### Screening films that contain oxygen for a given electron affinity

Using PBEsol in VASP, we calculate the electron affinity of 9 films that contain oxygen one by one until a value of 3.91 eV, within 0.10 eV, is found.

Earlier calculations give the band gap for every candidate, as listed in the following table.

```
candidate       crystal structure    film  band gap (eV)
SrAs2O6(11-20)              P-31m   9.8 Å           2.67
YCrO3(001)                   Pnma  10.4 Å           0.43
ScVO4(101)                 I4_1/a   8.8 Å           2.63
NbGaO4(110)                  C2/m  10.8 Å           3.38
BeO(001)                 P4_2/mnm  10.8 Å           5.51
GdNbO4(101)                I4_1/a  14.2 Å           2.93
Na2SO4(010)                  Fddd  12.2 Å           4.44
ZrHfO4(010)                P2_1/m   6.9 Å           4.29
CaLaAlO4(100)                I4mm   3.7 Å           3.20
```

For films that contain oxygen, earlier results indicate that the electron affinity is mostly smaller where the band gap is larger. This trend guides the search.

For SrAs2O6(11-20), the first candidate, the electron affinity comes out as 4.67 eV.

The value is too high. We therefore turn to NbGaO4(110), whose band gap is larger at 3.38 eV, and obtain 3.83 eV.

This matches the target of 3.91 eV, so the search ends with this crystal.